The task is to find the biaxial strain in the (100) plane at which Co2Ni2PdPt3 (Pmm2) has a density of 15.038 g/cm³, within 0.020 g/cm³. For this, calculations are made with EAM in LAMMPS. For this question, the settings at which runs can be carried out are -3, -2, -1 and 0 %, and no others.

To begin with, a calculation is made at -3 %. It gives 15.334 g/cm³. The result obtained so far is too high. This can be corrected by using the fact that stretching a crystal usually lowers its density. On that basis -1 % is chosen, giving 15.120 g/cm³. The next setting is found with a straight line through the last two runs, which meets the target at about -0.2 %. At 0 %, the nearest setting available, a value of 15.030 g/cm³ is obtained. The target is therefore met within the tolerance, and the search ends here after three runs.